**The volume per atom across crystals of space group Pa-3: a search for one value**

Using CHGNet 0.3.0 in the chgnet package, we calculate the volume per atom of 9 crystals of space group Pa-3 one at a time until one reaches 15.33 Å³, within 0.40 Å³. The mean atomic mass is known for all candidates. The table collects it.

| candidate | mean atomic mass (u) |
|---|---|
| PdSb2 | 117 |
| InP | 73 |
| SnO2 | 50 |
| ReTe2 | 147 |
| InAs | 95 |
| PdSe2 | 88 |
| GeSe2 | 77 |
| InN | 64 |
| CoS2 | 41 |

Among crystals of space group Pa-3, a higher mean atomic mass mostly goes with a larger volume per atom, according to earlier results. This guides our next pick. For PdSe2, our first candidate, the volume per atom is 20.17 Å³. We need a lower value, so we choose InN, with a lower mean atomic mass of 64 u. Its result is 15.11 Å³. With this crystal the search is complete after two runs, since it is the one we are looking for.